## Strain along [001] under uniaxial stress needed for a chosen minimum optical phonon frequency in LuF3 (ReO3 type)

Target: a minimum optical phonon frequency of 95.0 cm⁻¹ for LuF3 (ReO3 type), within 0.1 cm⁻¹. Setting: strain along [001] under uniaxial stress. Method: PBEsol in VASP. The available settings are limited to -1.2, 0, +1.2 and +2.4 %.

First up is 0 %, giving 94.8 cm⁻¹. Since the result is below the target and one run cannot show the way, the next run is at -1.2 %. It comes out at 79.2 cm⁻¹. The last step went the wrong way, so the next run is at +1.2 %, on the other side. It gives 95.0 cm⁻¹. This result is within tolerance, and the search is done.